I now ask what share of Se replaced by Te brings the mean nearest-neighbour distance of CdHgSeS (P3m1) to 2.648 Å, allowing a tolerance of 0.002 Å. To find out, I carried out a series of PBE calculations in the unnamed code. The available data are limited to the settings 0, 33.3, 66.7 and 100 %.

I started the search at 33.3 %, where the value comes out as 2.633 Å. This is too low. Since one run does not tell me in which direction to move, I made a second run at 100 %, which gives 2.663 Å. The straight line through the previous two results meets the target near 67 %. I chose 66.7 % as the closest setting and obtained 2.648 Å. The result falls within the tolerance, and three runs were enough to reach it.